Tuning the Fermi velocity of AlAg (WC type) by biaxial strain in the (0001) plane

The question was at which biaxial strain in the (0001) plane the Fermi velocity of AlAg (WC type) reaches 10.07 ×10⁵ m/s, within 0.01 ×10⁵ m/s. We answered it with r2SCAN+D3(BJ) calculations in GPAW. The possible settings were 0, +0.8, +1.6 and +2.4 %, and runs were restricted to these.

Starting at +1.6 %, we obtained 10.11 ×10⁵ m/s.

Too high. With only one point the direction was unclear, so we ran a second calculation at 0 %, which gave 10.01 ×10⁵ m/s.

A linear estimate from the last two runs gave about +0.96 %. At +0.8 %, the nearest available setting, the result was 10.07 ×10⁵ m/s.

It lay within the tolerance, and the search stopped there.